Screening films that contain calcium for a target electron affinity

Calculations with PBEsol in Quantum ESPRESSO were run on one candidate at a time to find which of 12 films that contain calcium had an electron affinity of 3.0 eV, within 0.1 eV.

Earlier calculations had already given band gap for every candidate. These values are listed below.

```
candidate,crystal structure,film,band gap (eV)
CaCl2(001),Pnnm,10.3 Å,5.06
CaZn2SbAs(11-20),P3m1,8.5 Å,0.74
CaH2(110),fluorite,11.4 Å,0.53
Rb2CaH3Cl(001),–,"15 Å, Cl at the surface",3.36
SrCaS2(110),–,"8 Å, Ca at the surface",2.23
CaMg2Sb2(0001),–,"8 Å, Mg at the surface",1.45
Ba2CaMoO6(110),Fm-3m,11.8 Å,2.08
Ca2SnO4(010),Pbam,9.7 Å,2.73
Sr2Ca3Cl10(001),–,"10 Å, Sr at the surface",4.74
CaSb2O6(11-20),P-31m,7.9 Å,1.73
CaCuP(11-20),P6_3/mmc,8.0 Å,0.76
CaLaAlO4(100),I4mm,9.3 Å,2.73
```

In earlier results for films that contain calcium, a smaller electron affinity was mostly found where the band gap was larger. This trend guided the search.

The first calculation, for Sr2Ca3Cl10(001), gave 1.5 eV.

The result was below the target, so the next candidate had a smaller band gap. This was Ca2SnO4(010) (2.73 eV), which gave 2.5 eV.

A straight line through the last two results gave about 1.72 eV for the band gap at the target. The candidate left closest to this was CaSb2O6(11-20), at 1.73 eV, and it gave 5.4 eV.

Since the last result exceeded the target, SrCaS2(110) was tried next, as its band gap of 2.23 eV was larger. It gave 2.4 eV.

The last two results, joined by a straight line, suggested a band gap of about 2.13 eV. The next run was therefore for Ba2CaMoO6(110), at 2.08 eV, and gave 2.9 eV.

With a result within the tolerance around the target of 3.0 eV, this crystal was taken as the match after five runs.